Which of 11 point defects in crystals that contain gallium has a substitution energy of 0.38 eV, within 0.09 eV? I calculate the substitution energy with PBE in VASP, one candidate at a time.

I list below the known change in volume per atom of the candidates, as obtained in earlier calculations.

| candidate | crystal structure | defect | change in volume (%) |
|---|---|---|---|
| GaPt | P2_13 | Hg-doped, cell of 32 atoms | 1.7 |
| Nb3Ga | Pm-3n | Sn-doped, cell of 32 atoms | 1.1 |
| GaCuTeS | I2_12_12_1 | As-doped, cell of 32 atoms | 0.7 |
| GaIn2As2P | Imm2 | Zn-doped, cell of 30 atoms | −2.2 |
| Ga3AsPN | P3m1 | S-doped, cell of 24 atoms | 1.4 |
| Ga3SbAsP | P3m1 | Cd-doped, cell of 24 atoms | 0.9 |
| AlGa | Aem2 | In-doped, cell of 32 atoms | 1.4 |
| Ga2InAsP2 | I-4m2 | Te-doped, cell of 30 atoms | 2.8 |
| AlGaCdS4 | P2 | Bi-doped, cell of 28 atoms | 3.5 |
| Al2GaP3 | Cm | Sn-doped, cell of 24 atoms | 2.5 |
| Sc3GaN4 | Pm | Sb-doped, cell of 32 atoms | 9.9 |

In earlier results for point defects in crystals that contain gallium, the substitution energy was mostly higher when the change in volume per atom was larger. This guides the search.

The search begins with Sn-doped Al2GaP3. Its substitution energy is 1.99 eV.

Too high, so I move to a smaller change in volume per atom and pick Cd-doped Ga3SbAsP (0.9 %). The result is 0.48 eV.

The straight line through the last two results crosses the target at a change in volume per atom near 0.8 %. The nearest candidate still open is As-doped GaCuTeS, with 0.7 %, and its result is 0.97 eV.

The rule of thumb fails for As-doped GaCuTeS: its result is further from the target. So the change in volume per atom does not settle it, and I keep searching. With the last result too high, Zn-doped GaIn2As2P is chosen next for its smaller change in volume per atom of −2.2 %. Its calculation gives 0.44 eV.

The result lies within the tolerance, so this crystal is the one sought.